# Matching a wanted density within crystals that contain aluminium

We search 10 crystals that contain aluminium for a density of 5.129 g/cm³, within 0.100 g/cm³, calculating one candidate at a time with PBE in CP2K 2026.2.

The candidates and their known mean atomic masses are as follows.

```
candidate	mean atomic mass (u)
YAl2 (cubic Laves)	47.6
Sc2Zr3Al3 (Amm2)	55.6
Al2GaN3 (P3m1)	27.6
AlGaIn2N4 (Pc)	47.8
ScAlN2 (P-6m2)	25.0
ZrZn2Al (P4/mmm)	62.2
AlB2N3 (Cmc2_1)	15.1
Al6SbAs3P2 (P31m)	47.5
ZnAl4CdO8 (F-43m)	29.6
TiAlCo (P3m1)	44.6
```

Previous work on crystals that contain aluminium shows that their mean atomic masses and densities mostly increase together, which guides the selection.

1. For AlGaIn2N4, calculated first, the result is 5.862 g/cm³.
2. Too high. The next candidate should have a lower mean atomic mass, so we take TiAlCo (44.6 u). Its result is 5.147 g/cm³.

This result lies within the tolerance, which identifies the crystal being searched for.